The target is a band gap of 1.031 eV for Zr2Hf2SeS7 (Cm), within 0.020 eV, and the setting to find is the pressure. The runs used mBJ in VASP. Before these calculations, the structures were relaxed with HSE06, a different method. We can only run the calculations at 0, 2, 4 and 8 GPa.

Starting at 0 GPa gives 1.076 eV.

With the first run at the limit of the range giving a value that was too high, every remaining setting lies on one side of it. Next in line was 2 GPa, which gave 0.954 eV.

There is no setting that meets 1.031 eV within the tolerance. The results for the neighbouring settings 0 GPa and 2 GPa lie on either side of it, and neither is close enough. 0 GPa is the closer one, at 1.076 eV. Joining the two results with a straight line gives about 0.7 GPa for the target.